### Maximum zone-centre phonon frequency without LO shift of Bi2Te2Se (single layer) and the biaxial strain in its plane required for a given value

Which biaxial strain in its plane gives Bi2Te2Se (single layer) a maximum zone-centre phonon frequency without LO shift of 151.02 cm⁻¹, to a tolerance of 0.40 cm⁻¹? Runs with PBEsol in GPAW settle the question. Runs can be performed only at 0, +0.8, +1.6 and +2.4 %.

At 0 %, the starting point, the result is 159.80 cm⁻¹. At the extreme setting used first, the value was too high. This leaves only the settings on one side to be tried. The run at +0.8 % gives 156.91 cm⁻¹. From the last two runs, a linear estimate puts the target at about +2.43 %. At +2.4 %, the nearest setting to this, the result is 151.12 cm⁻¹. The result meets the target within the tolerance, and the search stops here, after three runs.